To identify, among 11 crystals of space group Pmn2_1, a crystal with a maximum zone-centre phonon frequency without LO shift of 414.4 cm⁻¹ to within 20.0 cm⁻¹, PBEsol calculations in VASP 6.6.1 are carried out for one candidate after another. Previous calculations provide the volume per atom for all of the candidates. These values are given below.

| candidate | volume per atom (Å³) |
|---|---|
| TaSbO4 | 13.68 |
| InNi2Sb | 16.05 |
| FeCoAs2 | 12.81 |
| ZrTiN | 13.90 |
| Zn2SeS | 20.78 |
| ScAlAsP | 22.19 |
| Li3VO4 | 10.50 |
| ZrTiSi2 | 15.92 |
| FeTeS | 16.59 |
| Ga2SbAs | 25.52 |
| InBAsP | 18.67 |

Which candidate to try is decided with reference to crystals of space group Pmn2_1, for which earlier work shows that a larger volume per atom is mostly accompanied by a lower maximum zone-centre phonon frequency without LO shift.

We begin with Ga2SbAs, which gives 254.2 cm⁻¹. The next candidate, ScAlAsP, has a smaller volume per atom, namely 22.19 Å³, since the last result was too low. Its value is 407.6 cm⁻¹. As the value lies within the tolerance of the target, this crystal is the one sought, found after two runs.